Using PBEsol in the unnamed plane-wave code, I searched for the pressure at which Al2O3 (R-3c) has a lattice parameter c of 12.855 Å, to within 0.010 Å. The available runs cover 0, 3, 6, 9 and 12 GPa and nothing in between.

I start at 0 GPa and get 13.015 Å. At this point the value was too high, and it is known that pressure usually shortens the lattice parameters. Following that, I tried 6 GPa, which gave 12.905 Å. A linear estimate gives about 8.7 GPa. The nearest available setting is 9 GPa, and there the value is 12.854 Å. This result meets the target within the tolerance, and three runs were enough.